Searching films with (010) faces for a target ionisation energy

Which of 14 films with (010) faces has an ionisation energy of 4.710 eV, within 0.100 eV? The ionisation energy is calculated for one candidate at a time, with PBE in GPAW 26.7.0. The mean nearest-neighbour distance of each candidate is known from earlier calculations. The table below lists them.

\begin{tabular}{lrrr}
\hline
candidate & crystal structure & film & mean nearest-neighbour distance (Å) \\
\hline
MgTi2O5(010) & Cmcm & 9.8 Å & 1.875 \\
Pb5Se2S3(010) & Immm & 12.2 Å & 2.803 \\
Ga5InAs6(010) & Cm & 18.6 Å & 2.501 \\
HfTiS4(010) & Pc & 17.9 Å & 2.417 \\
SnPbTeS(010) & Cm & 8.8 Å & 2.765 \\
LiAg3Br4(010) & C2/m & 4.1 Å & 2.464 \\
Ga3SbAs2(010) & Imm2 & 12.6 Å & 2.526 \\
Ga2Se3(010) & Cc & 18.0 Å & 2.409 \\
ZrGeO4(010) & P2\_1/m & 3.7 Å & 1.830 \\
Nb2AsP(010) & Imm2 & 3.4 Å & 2.450 \\
HfTi2Si3C6(010) & Cm & 14.5 Å & 1.927 \\
Al3Ga3Bi2SbAs3(010) & Cm & 6.4 Å & 2.551 \\
Ta2AsP(010) & Imm2 & 3.4 Å & 2.465 \\
Ag2O3(010) & Fdd2 & 6.5 Å & 1.979 \\
\hline
\end{tabular}

For films with (010) faces, earlier results link mean nearest-neighbour distance and ionisation energy. A larger mean nearest-neighbour distance mostly means a lower ionisation energy. The next candidate is chosen on that basis.

Candidate 1 is ZrGeO4(010). The calculated ionisation energy is 7.640 eV. That is too high. Next comes a crystal with a larger mean nearest-neighbour distance: Al3Ga3Bi2SbAs3(010), at 2.551 Å. It gives 4.772 eV. This is the crystal that was looked for. The search ends here.